The transverse strain of Zn4SiGe3N8 (P1) as a function of the strain along [010] under uniaxial stress

Calculations with UPET, using PET-OMAD-S, are employed to determine the strain along [010] under uniaxial stress at which the transverse strain of Zn4SiGe3N8 (P1) equals 0.6 % to within 0.1 %. Calculations are, however, available only at -2.4, -1.2, +1.2 and +2.4 %, so the answer must be drawn from these settings alone.

A first calculation at -1.2 % produces 0.3 %. Because a crystal that is stretched in one direction usually shrinks across it, a value that is too low indicates which side of the range to explore. The next run, at -2.4 %, yields 0.6 %. The target of 0.6 % is thereby met to within the tolerance, and the search stops here.